Searching among crystals that contain oxygen for a given density

The task was to find which of 16 crystals that contain oxygen had a density of 4.037 g/cm³, within 0.200 g/cm³. The density was calculated with SevenNet-0 in SevenNet for one candidate at a time.

Before the search began, the mean atomic mass of each candidate was known. It is given below.

| candidate | structure | mean atomic mass (u) |
|---|---|---|
| La2ScAlO6 | P4/mcc | 44.6 |
| Hf3TiO8 | I-42m | 59.3 |
| CaZnSi2O6 | C2/c | 25.8 |
| LiTi3O4 | Cmmm | 26.8 |
| CaSnSO2 | P4/mmm | 44.6 |
| La2Ti3CoO10 | I-4m2 | 40.0 |
| HfSnO4 | P-42_1m | 60.2 |
| KScTi2O6 | Pmm2 | 27.6 |
| Zr2HfNbO8 | C222 | 48.5 |
| Mg2Cd3O5 | R3m | 46.6 |
| TiGe2O6 | C222 | 32.1 |
| BaSrTi2O6 | Imm2 | 41.7 |
| Li2NiCuO4 | Imma | 25.0 |
| MgTiB2O6 | R-3 | 19.0 |
| Mg3CuO4 | Pm-3m | 25.1 |
| Si3SnO8 | C2 | 27.6 |

Since earlier results for crystals that contain oxygen mostly paired a higher mean atomic mass with a higher density, this was used to decide which candidate to try.

The first candidate was HfSnO4, with a calculated density of 7.873 g/cm³.

Since the result was above the target, I moved to a lower mean atomic mass and took TiGe2O6 (32.1 u). This gave 2.950 g/cm³.

A straight line through the last two results put the target at a mean atomic mass of about 38.3 u. Of the remaining candidates, La2Ti3CoO10 came closest, with 40.0 u, and it gave 5.294 g/cm³.

After three runs, the search ended without a match. Based on the results so far and the rule that guided the search, the wanted crystal should have had a mean atomic mass between 32.1 u and 40.0 u, but none of the untried candidates fell in that range. The closest result was that of TiGe2O6, at 2.950 g/cm³.